Using LDA+U in VASP, we searched for the biaxial strain in the (010) plane at which the band gap of ScInCu2O4 (C2/m) equalled 1.511 eV within 0.010 eV. Before these calculations, the crystal structures had been relaxed with PBEsol. Only -4.5, -3, -1.5 and 0 % were open to calculation, so the answer had to be chosen from among these values.

The first run, at 0 %, gave 1.410 eV.
With the first run at the end of the available range and its result too low, every remaining candidate lay on one side. We took -1.5 % next and obtained 1.515 eV.
This fell within the tolerance, so the search was complete after two runs.